Take Si3GeO8 (Immm). Which biaxial strain in the (001) plane gives it a band gap of 3.230 eV, to within 0.030 eV? We'll find out by running PBE in SIESTA. The choices are -1.5, -0.75, 0, +0.75 and +1.5 %. Those are the only settings we can run.

At 0 %, the result is 3.096 eV. That's our starting point. We're below the target. Which way to move? One run can't say. So we try +1.5 %, and get 2.778 eV.

Draw a straight line through the last two runs. It hits the target at about -0.63 %. The nearest setting we can use is -0.75 %. There we get 3.245 eV. This one is within the tolerance. So we are finished. It took three runs.